Among 14 films with (010) faces that contain silicon, the task is to find one with a work function of 3.827 eV, within 0.080 eV. The work function is calculated with PBEsol in VASP, one candidate at a time.

The following table gives the mean nearest-neighbour distance of the candidates, based on earlier calculations.

| candidate | crystal structure | film | mean nearest-neighbour distance (Å) |
|---|---|---|---|
| TiIrSi2(010) | P2_1/m | 8.0 Å | 2.410 |
| HfTiSi2(010) | Pmn2_1 | 6.6 Å | 2.465 |
| LaSi(010) | Pnma | 5.9 Å | 2.754 |
| PdPtSi2(010) | Pmn2_1 | 5.6 Å | 2.398 |
| TiPdSi2(010) | Pmc2_1 | 14.3 Å | 2.427 |
| Y2AlSi2Sn(010) | C2/m | 8.3 Å | 2.723 |
| TiSiGe(010) | Fdd2 | 10.8 Å | 2.569 |
| NiRuSiGe(010) | Pmn2_1 | 16.5 Å | 2.353 |
| NiPt5Si3(010) | Amm2 | 11.3 Å | 2.371 |
| VWSi4(010) | Cmmm | 11.7 Å | 2.519 |
| HfCoNiSi2(010) | C2/m | 5.5 Å | 2.311 |
| HfSi(010) | Pnma | 5.6 Å | 2.521 |
| ZrIr2MoSi2(010) | Pmc2_1 | 7.2 Å | 2.459 |
| HfTaSi(010) | Pnma | 5.4 Å | 2.624 |

Since earlier results for films with (010) faces that contain silicon mostly pair a larger mean nearest-neighbour distance with a smaller work function, the mean nearest-neighbour distance of each candidate serves as a guide to its work function.

First, TiIrSi2(010) is calculated, giving 4.848 eV. The result is above the target. We therefore move to a crystal with a larger mean nearest-neighbour distance, namely TiSiGe(010) (2.569 Å), which gives 4.003 eV. From the last two results, a straight line reaches the target at a mean nearest-neighbour distance of roughly 2.602 Å. The remaining candidate closest to this is HfTaSi(010), at 2.624 Å, and it gives 3.847 eV. That value is close enough to 3.827 eV, so this crystal is the one sought, found after three runs.